The task is to find the strain along [110] under uniaxial stress that brings the minimum direct gap of HfO2 (rutile) to 3.877 eV, within 0.008 eV. Each run is a calculation with PBEsol in the unnamed plane-wave code. Runs are possible only at the settings 0, +1, +2 and +3 %.

We begin at +3 %. The result is 3.781 eV.

A first result below the target at the outermost setting leaves only one direction open. The search therefore turns to +2 % and finds 3.817 eV.

The linear estimate is +0.3 %. Of the available settings, 0 % is nearest. It yields 3.893 eV.

The results at 0 % and +2 % bracket the target. The next run is at +1 %, between the two. This gives 3.855 eV.

Look at the neighbouring settings 0 % and +1 %. Their results bracket 3.877 eV. Both miss the tolerance. The best available choice is 0 %, at 3.893 eV. Interpolating linearly gives an estimate of about +0.4 %.

The next table summarizes the runs described so far. They are listed in the order in which they were carried out.

| strain (%) | minimum direct gap (eV) |
|---|---|
| 3 | 3.781 |
| 2 | 3.817 |
| 0 | 3.893 |
| 1 | 3.855 |